## Locating a prescribed density of states near the Fermi level within a set of films with (100) faces

The search covers 10 films with (100) faces. The target is a density of states near the Fermi level of 1.03 states/eV per atom with a tolerance of 0.03 states/eV per atom, and each candidate is calculated singly with PBE in Quantum ESPRESSO. Earlier calculations give the mean nearest-neighbour distance of each candidate. The values are listed below.

| candidate | crystal structure | film | mean nearest-neighbour distance (Å) |
|---|---|---|---|
| RbRuMoAs2(100) | I-4m2 | 7.8 Å | 2.7144 |
| CoNiIrSi6(100) | I4mm | 3.9 Å | 2.3200 |
| WO2(100) | rutile | 12.5 Å | 1.9505 |
| Nb2CN(100) | C2/m | 6.7 Å | 2.1452 |
| BaYAs(100) | I4/mmm | 8.9 Å | 3.0890 |
| Zr2Ti2NbN5(100) | C2/m | 4.5 Å | 2.0247 |
| RuWO4(100) | Cmmm | 3.4 Å | 1.9285 |
| Co2NiIr(100) | P2_1/m | 5.1 Å | 2.4149 |
| MnFeNiPd(100) | Ama2 | 8.6 Å | 2.4810 |
| NiIrGe2(100) | Pmn2_1 | 7.3 Å | 2.3994 |

Earlier work on films with (100) faces links the mean nearest-neighbour distance to the density of states near the Fermi level. Where the mean nearest-neighbour distance is larger, the density of states near the Fermi level is mostly higher as well. This guides the selection.

For the first candidate, BaYAs(100), the density of states near the Fermi level is 1.07 states/eV per atom. This result is too high. A crystal with a smaller mean nearest-neighbour distance is taken next. This is RbRuMoAs2(100), with a mean nearest-neighbour distance of 2.7144 Å, and it gives 1.02 states/eV per atom. This crystal meets the target of 1.03 states/eV per atom within the tolerance. Two runs were needed in total.